Problem: which of 10 crystals that contain silicon has a static permittivity of 3.9, within 0.3? I calculate the static permittivity with PBE+D3(BJ) in the unnamed plane-wave code, one candidate at a time. I start from the band gaps found in earlier calculations, listed here for each candidate.

| candidate | band gap (eV) |
|---|---|
| Mg2ZnSi3N6 (Cm) | 1.325 |
| SiSeS (P3m1) | 0.598 |
| GeSiC2 (P-6m2) | 1.345 |
| SiSe2 (Ibam) | 1.483 |
| SiC (wurtzite) | 2.268 |
| SiS2 (Ibam) | 2.611 |
| HfSiO4 (F-43m) | 4.775 |
| SiGeS4 (P-4m2) | 1.384 |
| SiSnS4 (P-4m2) | 1.223 |
| Si2SeS3 (Cm) | 2.289 |

I choose using a trend from earlier results for crystals that contain silicon: where the band gap is larger, the static permittivity is mostly lower.

The first candidate is SiSe2. Its static permittivity is 7.0.

To bring the value down I need a larger band gap, so I calculate SiS2 (2.611 eV) and find 5.5.

Too high. I move to a larger band gap and choose HfSiO4 (4.775 eV), which gives 3.9.

The result is within the tolerance, so this is the crystal I wanted.